### Finding a crystal with a target maximum atomic spin moment among crystals of space group P-6m2 that contain oxygen

The task: find, among 8 crystals of space group P-6m2 that contain oxygen, a crystal whose maximum atomic spin moment comes within 0.007 μB of 0.525 μB. VASP computes one candidate after the other with PBE+D3(BJ).

Earlier work has calculated the mean nearest-neighbour distance for all candidates. The table lists them.

```
candidate  mean nearest-neighbour distance (Å)
VBiSe2O2                                  2.50
RuWO4                                     2.05
VSbO4                                     2.07
VGaSe2O2                                  2.38
VWO4                                      2.00
ScVSe2O2                                  2.36
VAlSe2O2                                  2.36
NbVO4                                     2.02
```

Earlier results for crystals of space group P-6m2 that contain oxygen show that those with a larger mean nearest-neighbour distance mostly have a smaller maximum atomic spin moment. This trend guides the choice of candidates.

VAlSe2O2 goes first, with a maximum atomic spin moment of 0.389 μB.

Too low. We turn to RuWO4, whose mean nearest-neighbour distance is smaller at 2.05 Å, and obtain 0.525 μB.

This is the crystal the search is after, found after two runs.